**Searching crystals of 5 elements for a given longitudinal speed of sound**

We seek, among 13 crystals of 5 elements, one with a longitudinal speed of sound of 2.99 km/s (tolerance 0.10 km/s). Candidates are calculated one by one with PET-OMAD-S in UPET.

For reference, earlier calculations provide the volume per atom of every candidate:

```
candidate             volume per atom (Å³)
ZnHgSiSe2S2 (C2)                    22.610
Mg2Cd2P2BrCl (C2)                   27.240
TaNbSbPS2 (Pm)                      18.652
ScAlGaBP4 (Pm)                      18.403
ZrTi2TaSi4Ge4 (C222)                15.358
MgAl3InCdS8 (R3m)                   19.805
HfCu2HgSeS3 (Cm)                    21.244
Cd3Hg3Te2SeS3 (P31m)                28.583
AlGaIn4AsP5 (Cm)                    24.022
Ag2HgSnTe3S (Cc)                    30.448
ScNbSiGeTe8 (Cm)                    27.241
Al4Ga3InAs2P6 (Cm)                  21.522
Mg2Hg2Te2SeS (Pmm2)                 29.517
```

Among crystals of 5 elements, a larger volume per atom has mostly gone with a lower longitudinal speed of sound in earlier results, and we use this to choose.

First, Mg2Cd2P2BrCl: 3.40 km/s. The result is too high, so a crystal with a larger volume per atom comes next: Cd3Hg3Te2SeS3, with a volume per atom of 28.583 Å³. It gives 3.17 km/s. The linear estimate for the volume per atom is about 29.634 Å³. The nearest candidate left is Mg2Hg2Te2SeS (29.517 Å³), giving 3.19 km/s. Contrary to the rule of thumb, Mg2Hg2Te2SeS took the result further from the target. The volume per atom alone does not decide the matter, and we go on. Since the value exceeds the target, we choose a larger volume per atom: Ag2HgSnTe3S (30.448 Å³), which gives 3.05 km/s. This is the crystal we were looking for, so the search ends here.